# Search over biaxial strain in the (001) plane for a target density of HfS3 (P2_1/m)

Calculations with LDA in GPAW 26.7.0 were used to find the biaxial strain in the (001) plane giving HfS3 (P2_1/m) a density of 5.832 g/cm³, within 0.020 g/cm³. Only the settings 0, +1.5, +3 and +4.5 % were available for the runs.

The search began at +4.5 %, which gave 5.615 g/cm³. The next setting, +1.5 %, was chosen on the side indicated by the fact that stretching a crystal usually lowers its density, as the value so far was too low. It gave 5.836 g/cm³. The result fell within the tolerance, and no further runs were needed. Interpolation between the runs put the exact value of 5.832 g/cm³ at about +1.55 %.